Searching among crystals of the Cu3Au type for a chosen bulk modulus

Here 9 crystals of the Cu3Au type are screened for a bulk modulus of 113 GPa, within 8 GPa. The bulk modulus of each candidate is computed separately with rev-vdW-DF2 in CP2K 2026.2. Earlier calculations give the formation energy of every candidate. These values are collected in the table below.

| candidate | formation energy (eV/atom) |
|---|---|
| GaIr3 | 0.0233 |
| Ag3Pt | 0.0232 |
| TaPd3 | -0.3376 |
| LaPb3 | -0.4368 |
| Ag3Au | -0.0493 |
| InIr3 | 0.2121 |
| Al3Rh | -0.4224 |
| AgPt3 | 0.0450 |
| LaSn3 | -0.5485 |

For crystals of the Cu3Au type, earlier results link formation energy and bulk modulus. Those with a higher formation energy mostly have a higher bulk modulus. This relation guides the choice.

Beginning with LaPb3, the calculated bulk modulus is 47 GPa. A result that is too low calls for a higher formation energy. The candidate Ag3Au has -0.0493 eV/atom. It yields 115 GPa. With this result, the target of 113 GPa is met within the tolerance. The crystal sought has thus been found.